At which biaxial strain in the (0001) plane does GaIn3Se4 (P3m1) reach a mean nearest-neighbour distance of 2.606 Å, within 0.002 Å? Runs with PBE+D3(BJ) in VASP answer this. Only -2, -1, 0, +1 and +2 % are open for calculation.

Run 1: 0 %, result 2.616 Å.

Current result: too high. Because stretching a crystal usually moves its atoms apart, −2 % is the setting to try next. The run gives 2.599 Å.

Straight-line estimate: −1.2 %. Next run at −1 %, the nearest available, returns 2.607 Å.

The target is met within tolerance after three runs. No further runs.